Target: a c-axis lattice thermal conductivity at 300 K of 9.46 W/(m K), within 0.70 W/(m K). Candidates: 9 crystals that contain fluorine. Method: PBEsol in VASP 6.6.1, one candidate per run.

Values of transverse speed of sound for each candidate, from earlier calculations, are listed below.

```
candidate	transverse speed of sound (km/s)
SrClF (P4/nmm)	2.6
CaHgF4 (P4/mmm)	2.1
AlF3 (R-3c)	4.5
CaClF (P4/nmm)	3.1
CaHgF4 (P4/nmm)	2.1
BaSiF6 (R-3m)	2.5
ZnF2 (rutile)	2.7
K2MgF4 (I4/mmm)	3.1
MgF2 (rutile)	4.1
```

Earlier results show that c-axis lattice thermal conductivities at 300 K of crystals that contain fluorine mostly rise with their transverse speeds of sound. The choice of candidates follows this. First run: CaHgF4 (P4/nmm), with a c-axis lattice thermal conductivity at 300 K of 1.74 W/(m K). The result falls short of the target. The next candidate has a higher transverse speed of sound: ZnF2 (2.7 km/s), which gives 9.28 W/(m K). This is the required crystal. The search is complete after two runs.